Calculations with PBEsol+D3(BJ) in SIESTA, carried out for one candidate at a time, are used to find which of 8 films with (010) faces has an electron affinity of 4.78 eV within 0.09 eV. All structures had been relaxed with PBE prior to the calculations reported here. Each candidate's band gap has been determined in earlier calculations. The values are as follows.

```
candidate        crystal structure    film  band gap (eV)
Mg2ZnO3(010)                  Immm   4.3 Å            2.5
MgBe3O4(010)                    Cm   5.7 Å            4.4
Al3GaAs3P(010)                  Cm   4.0 Å            1.9
Zn3HgS4(010)                    Cm   9.8 Å            2.0
SiGeO4(010)                   Cmmm  12.4 Å            1.9
Ga3Sb2As(010)                 Imm2   6.4 Å            0.2
GaIn3N4(010)                    Cm   8.7 Å            0.5
GaIn2SbAs2(010)               Imm2  19.6 Å            0.3
```

The choice of candidates rests on a trend seen in earlier results for films with (010) faces, where a larger band gap mostly comes with a smaller electron affinity.

Al3GaAs3P(010) is taken first and gives 3.64 eV. A result below the target calls for a crystal with a smaller band gap. The next candidate, GaIn3N4(010) (0.5 eV), gives 4.81 eV. The result matches the target of 4.78 eV within the tolerance, so this is the crystal that was looked for.